The question is this. Which of 12 films with (010) faces that contain germanium has a density of states near the Fermi level of 0.33 states/eV per atom, within 0.02 states/eV per atom? The density of states near the Fermi level is calculated for one candidate at a time, with PBEsol in the unnamed plane-wave code. The mean nearest-neighbour distance of each candidate is known from earlier calculations. The values are listed below.

| candidate | crystal structure | film | mean nearest-neighbour distance (Å) |
|---|---|---|---|
| HfTiSiGe(010) | Pm | 12.9 Å | 2.5370 |
| Si2Ge3Pb(010) | Imm2 | 6.1 Å | 2.4663 |
| Zr2SiGe(010) | Pmn2_1 | 14.0 Å | 2.6091 |
| NiPdGe2(010) | Pmc2_1 | 6.0 Å | 2.4098 |
| PdPtGe2(010) | Pmn2_1 | 11.4 Å | 2.4876 |
| NiPdSiGe(010) | Pmn2_1 | 10.9 Å | 2.3718 |
| SiGe3SnPb2C(010) | Amm2 | 20.7 Å | 2.3532 |
| Ti2PdSi2Ge(010) | – | 9 Å, Pd at the surface | 2.5370 |
| HfPtGe2(010) | Pmn2_1 | 11.5 Å | 2.6026 |
| Th3ScSi2Ge2(010) | – | 12 Å, Sc at the surface | 2.8078 |
| NiPt5SiGe3(010) | Amm2 | 6.9 Å | 2.4002 |
| Ge7C(010) | Cm | 9.5 Å | 2.2071 |

For films with (010) faces that contain germanium, earlier results indicate that the mean nearest-neighbour distance and the density of states near the Fermi level tend to rise together. This informs which candidate to try.

1. The starting candidate is Ti2PdSi2Ge(010). The value obtained is 0.70 states/eV per atom.
2. This is too high. The next candidate should have a smaller mean nearest-neighbour distance. We take Ge7C(010), with a mean nearest-neighbour distance of 2.2071 Å. It gives 0.25 states/eV per atom.
3. The value is too low. A larger mean nearest-neighbour distance is called for, so SiGe3SnPb2C(010) comes next (2.3532 Å). The result is 0.30 states/eV per atom.
4. A straight line through the last two results puts the target at a mean nearest-neighbour distance of about 2.4409 Å. Of the remaining candidates, Si2Ge3Pb(010) comes nearest, at 2.4663 Å. It gives 0.29 states/eV per atom.
5. Against expectation, Si2Ge3Pb(010) moved away from the target. The mean nearest-neighbour distance is a useful guide, but not a complete one. We proceed. Since the value is too low, a larger mean nearest-neighbour distance is needed. PdPtGe2(010) has 2.4876 Å and gives 0.32 states/eV per atom.

The result matches the target of 0.33 states/eV per atom. This crystal is the one sought.